Among 9 crystals that contain bismuth, which one reaches a Fermi velocity of 7.519 ×10⁵ m/s within 0.300 ×10⁵ m/s? The Fermi velocity is calculated for a single candidate at a time, using SCAN in VASP. The mean atomic mass needs no new calculation. The values for all candidates are these:

```
candidate             mean atomic mass (u)
InBi (CsCl type)                     161.9
InBi (NiAs type)                     161.9
InBiS2 (P-6m2)                        97.0
BiTe (rock salt)                     168.3
YRuBi (half-Heusler)                 133.0
SiPbBi2 (R3m)                        163.3
NiBi (NiAs type)                     133.8
BiO2 (fluorite)                       80.3
InBi (R-3m)                          161.9
```

To choose the next candidate, we rely on a trend seen in earlier results for crystals that contain bismuth: a higher mean atomic mass mostly comes with a higher Fermi velocity.

The first candidate is BiO2, and its Fermi velocity comes out as 2.820 ×10⁵ m/s. Too low, so we move to a higher mean atomic mass and try YRuBi (133.0 u). Its result is 3.478 ×10⁵ m/s. The result is below the target, so we pick a crystal with a higher mean atomic mass. SiPbBi2, at 163.3 u, gives 6.801 ×10⁵ m/s. That is too low, so next comes a crystal with a higher mean atomic mass: BiTe, whose mean atomic mass is 168.3 u. It gives 13.528 ×10⁵ m/s. No untried candidate has a mean atomic mass between 163.3 u and 168.3 u, which is where the results so far and the search rule place the wanted crystal. The search therefore closes here, after four runs, with SiPbBi2's 6.801 ×10⁵ m/s as the closest result.